**Matching a desired minimum direct gap within crystals that contain lead**

A minimum direct gap of 0.26 eV, within 0.06 eV, was sought among 13 crystals that contain lead by calculating one candidate at a time with optB88-vdW in VASP 6.6.1. Before the present calculations, all structures had been relaxed using PBEsol.

Known values of mean atomic mass for the candidates are given in the table.

| candidate | structure | mean atomic mass (u) |
|---|---|---|
| Ti2SnPbO6 | P4/mmm | 51.76 |
| Zr2SnPbO6 | P4/mmm | 60.44 |
| CsKPb2I6 | P4/mmm | 134.78 |
| Ba3Ti2PbO9 | Cmmm | 57.26 |
| CdPbSe2 | P3m1 | 119.39 |
| SrHfSnPbO6 | P4/mmm | 68.80 |
| MgPbSeS | R3m | 85.63 |
| BaZr2PbO6 | P4/mmm | 62.30 |
| PbSe | rock salt | 143.09 |
| BaSn2PbO6 | P4/mmm | 67.79 |
| KTlPb2I6 | P4/mmm | 141.93 |
| Ti4Pb2O9F2 | C2/m | 46.34 |
| LaNbPb2O6 | Fm-3m | 74.22 |

The selection was guided by earlier results for crystals that contain lead, in which a higher mean atomic mass is mostly accompanied by a smaller minimum direct gap.

The calculation for CdPbSe2, taken first, gave 1.51 eV.

This result is too high, so a candidate with a higher mean atomic mass was taken next: PbSe, with a mean atomic mass of 143.09 u. It gave 0.29 eV.

This crystal is thus the one that was looked for, and no further candidates were calculated.